At which thickness of a film with (11-20) faces does the electron affinity of ScAlN2 (P3m1) reach 2.165 eV, within 0.002 eV? Calculations with PBE in VASP answer this. Sampling is restricted to 5, 6.7, 8.3 and 10 Å, with nothing in between.

First run: 5 Å, giving 2.568 eV.

With the first run at a limit of the range and its value too high, the remaining choices all lie on one side. The run at 8.3 Å yields 2.165 eV.

The target of 2.165 eV is met within the tolerance, and the search is complete after two runs.